Finding the biaxial strain in the (100) plane that gives Zr2Nb3C2N3 (I4mm) a chosen density

Our target is a density of 7.306 g/cm³ for Zr2Nb3C2N3 (I4mm), with a tolerance of 0.030 g/cm³. The setting we vary is the biaxial strain in the (100) plane, and each run uses PET-MAD-S 1.6 in UPET. Calculations are available only at the following settings: -3, -1.5, 0, +1.5 and +3 %.

At −1.5 %, the first calculation gives 7.657 g/cm³.

The current value is too high. Since stretching a crystal usually lowers its density, the next setting has to lie on the side that corrects this, which is +1.5 %. It gives 7.384 g/cm³.

The linear estimate from the last two runs is about +2.4 %, so the next run is at +3 %, the nearest available setting. It gives 7.249 g/cm³.

Since +1.5 % and +3 % are neighbours and their results enclose 7.306 g/cm³ without either being within the tolerance, no available setting satisfies the criterion. The closest result, 7.249 g/cm³, comes from +3 %. A straight line drawn between the two results meets the target at about +2.4 %.